# Search among crystals that contain phosphorus for a given maximum zone-centre phonon frequency without LO shift

Goal: find which of 12 crystals that contain phosphorus has a maximum zone-centre phonon frequency without LO shift of 548 cm⁻¹, within 10 cm⁻¹. The maximum zone-centre phonon frequency without LO shift is calculated for one candidate at a time with PET-MAD-S 1.6 in UPET 0.3.1.

The candidates, with mean nearest-neighbour distance as known from earlier calculations:

```
candidate   structure  mean nearest-neighbour distance (Å)
AlGaIn4P6        P3m1                                 2.46
Al2InP2N         P3m1                                 2.25
AlGa2P3         I-4m2                                 2.36
AlIn2Sb2P       I-4m2                                 2.63
Al4GaAs2P3       Imm2                                 2.39
Al2In2Bi3P       Pmm2                                 2.63
V4P             Pm-3m                                 2.32
LiZnPSe4          I-4                                 2.30
HfTiPC           P3m1                                 2.31
AlGa2P3          P3m1                                 2.36
GaIn2P3         I-4m2                                 2.47
Mg2SnPCl3      P4/mmm                                 2.71
```

Guide for the choice: in earlier results for crystals that contain phosphorus, mean nearest-neighbour distance and maximum zone-centre phonon frequency without LO shift mostly move in opposite directions, a larger mean nearest-neighbour distance with a lower maximum zone-centre phonon frequency without LO shift. A first calculation for Al2In2Bi3P gives 371 cm⁻¹. That is below the target, so the next candidate should have a smaller mean nearest-neighbour distance: Al4GaAs2P3, whose mean nearest-neighbour distance is 2.39 Å. It gives 441 cm⁻¹. To raise the result, the next crystal has a smaller mean nearest-neighbour distance: LiZnPSe4, at 2.30 Å. Its calculation gives 424 cm⁻¹. Contrary to the rule of thumb, LiZnPSe4 moved away from the target, so the mean nearest-neighbour distance is not all that matters. The search continues. Since the value is too low, Al2InP2N is tried next for its smaller mean nearest-neighbour distance of 2.25 Å. It gives 553 cm⁻¹. Found after four runs: this crystal is within the tolerance of the target value.